**Finding the biaxial strain in the (0001) plane at which Ge3Sn (P-3m1) reaches a target volume per atom**

Here the biaxial strain in the (0001) plane is varied until the volume per atom of Ge3Sn (P-3m1) comes to 26.440 Å³, allowing 0.050 Å³ either way. Each run is a SevenNet-l3i5 calculation in SevenNet. The set of settings is fixed at -1.6, -0.8, 0, +0.8 and +1.6 %, and runs outside that set are not possible.

The first calculation is at 0 % and yields 26.660 Å³. So far the result is too high, and because stretching a crystal usually gives it more volume, the search moves to -0.8 %. That run gives 26.430 Å³. That is within tolerance of the target, so the search stops here.